Searching among crystals that contain silicon for a given longitudinal speed of sound

We look for a longitudinal speed of sound of 8.86 km/s, within 0.09 km/s, among 9 crystals that contain silicon. The candidates are calculated one after the other with PBEsol, run in VASP. The mean atomic mass is already known for every candidate. It is listed below.

| candidate | structure | mean atomic mass (u) |
|---|---|---|
| Si2PbN4 | Imma | 46 |
| Be2SiSnAs4 | I-4 | 58 |
| Sc2Si2O7 | C2/m | 23 |
| Mg8SiGe3 | Pm-3m | 37 |
| NaAlSi | P4/nmm | 26 |
| HfTaSi2 | P4/mmm | 104 |
| LaCo2Si2 | I4/mmm | 63 |
| Si11Sn | P-4m2 | 36 |
| Mn2MoSi | Heusler | 58 |

We can make use of earlier results for crystals that contain silicon. In those, the mean atomic mass and the longitudinal speed of sound mostly move in opposite directions, so a higher mean atomic mass points to a lower longitudinal speed of sound.

1. The first candidate is Be2SiSnAs4, which gives 5.41 km/s.
2. Too low. To bring the value up, we move to a lower mean atomic mass. The next candidate is NaAlSi with 26 u, and it gives 5.77 km/s.
3. The result falls short of the target. So we look for a lower mean atomic mass and take Sc2Si2O7, with 23 u. Its result is 8.83 km/s.

This is within the tolerance of the target, so this crystal is the one we were looking for.